**SiO2 (P3_121): density against pressure**

Problem: find the pressure at which the density of SiO2 (P3_121) reaches 2.797 g/cm³ within 0.030 g/cm³. The density is calculated with BKS in LAMMPS 22 Jul 2025. Only the settings 0, 3, 6, 9 and 12 GPa can be computed.

The search begins at 6 GPa, where the value obtained is 2.924 g/cm³.
The setting 3 GPa is chosen next, since the value so far is too high and pressure raises the density. The calculation at 3 GPa gives 2.783 g/cm³.
The tolerance is met, and no further runs are needed. The search took two runs.
By interpolation, the setting for exactly 2.797 g/cm³ is about 3.30 GPa.